How the band gap of CsCrP2Se7 (C2) depends on pressure: status of the search

For CsCrP2Se7 (C2), I want to know at which pressure the band gap equals 0.63 eV to within 0.01 eV. I run GPAW with PBE at a series of settings to find out. My runs are restricted to 0, 0.5, 1, 1.5 and 2 GPa.

My first calculation was at 0 GPa. The result is 0.74 eV.

Since the first value, taken at one end of the available settings, was too high, the remaining candidates all lie on a single side. Next comes 0.5 GPa, and it gives 0.69 eV.

Fitting a line to the last two runs puts the target at about 1.10 GPa, so I went to 1 GPa as the nearest setting. It gives 0.66 eV.

The linear estimate from the last two runs is about 1.50 GPa. At 1.5 GPa, the nearest setting I can use, the result is 0.63 eV.

With that, the target of 0.63 eV is met within the tolerance, after four runs in total.